**Search over biaxial strain in the (001) plane for the band gap of Sc2Se3 (Pnma)**

At which biaxial strain in the (001) plane does Sc2Se3 (Pnma) reach a band gap of 1.513 eV, within 0.005 eV? Runs with PBE0+SOC in the unnamed code answer this. The grid of settings is fixed at 0, +1.5, +3 and +4.5 %, so every run has to use one of these.

Starting at 0 %: 1.496 eV. Run one sat at the edge of the available settings and came out too low. With one side left to search, +3 % is next. Result: 1.543 eV.

Drawing a line through the last two results gives about +1.1 %. At +1.5 % the result is 1.513 eV. The target is met within tolerance after three runs. No further runs.